Calculations with MACE-MPA-0 in MACE, made for one candidate at a time, are used to identify which of 9 crystals of space group P2_1 that contain nitrogen has a Young's modulus of 135.8 GPa, within 4.0 GPa.

Values of the volume per atom, taken from earlier calculations, are shown for every candidate in the table.

| candidate | volume per atom (Å³) |
|---|---|
| Mg2SiSnN4 | 12.5 |
| YAlInN3 | 14.6 |
| TiNbNO3 | 10.7 |
| SiGeN2O | 13.2 |
| HfSiN2O | 15.6 |
| HfNbNO3 | 11.6 |
| Zn3WN4 | 12.9 |
| ZrNbNO3 | 11.8 |
| Mg2SiGeN4 | 11.5 |

For crystals of space group P2_1 that contain nitrogen, earlier results indicate that the Young's modulus is mostly lower where the volume per atom is larger. This trend guides the choice.

The search starts with HfSiN2O, whose Young's modulus is found to be 81.1 GPa.

The value is below the target. Moving to a smaller volume per atom, the search turns to YAlInN3 (14.6 Å³), which gives 134.1 GPa.

The result matches the target of 135.8 GPa within the tolerance, so this is the crystal that was looked for.